The lattice parameter c of CaRhO3 (Cmcm) should come to 7.2737 Å, within 0.0010 Å. Runs with r2SCAN in VASP search for the share of O replaced by N that gives it. The only available settings are 0, 5.56, 8.33 and 16.67 %.

The search starts at 16.67 %, which gives 7.2683 Å. The opening run took the outermost setting and fell short of the target. This leaves a single direction open. Moving to 5.56 % gives 7.2870 Å. Since the results at 5.56 % and 16.67 % bracket the target, 8.33 % is tried next and gives 7.2739 Å. The target, 7.2737 Å, is reached within tolerance, so the search ends here after three runs. Interpolation between the runs puts exactly 7.2737 Å at about 8.63 %.